The question is at which biaxial strain in the (0001) plane the density of states near the Fermi level of Hf2TeSe2S (P3m1) reaches 0.181 states/eV per atom, within 0.004 states/eV per atom. We answer it with PBEsol calculations in VASP. We took the structures as relaxed with PBE+D3(BJ) and then ran the calculations on them. We can only run the calculation at a fixed set of settings, namely -2.4, -1.2, 0, +1.2 and +2.4 %.

So first we try 0 %. That gives 0.202 states/eV per atom.

We're above the target, and from one run we can't see which way to go. The next run, at −2.4 %, gives 0.245 states/eV per atom.

A straight line through the last two results hits the target at roughly +1.2 %. The nearest setting to that is +1.2 %, which gives 0.182 states/eV per atom.

This result is within the tolerance, which ends the search.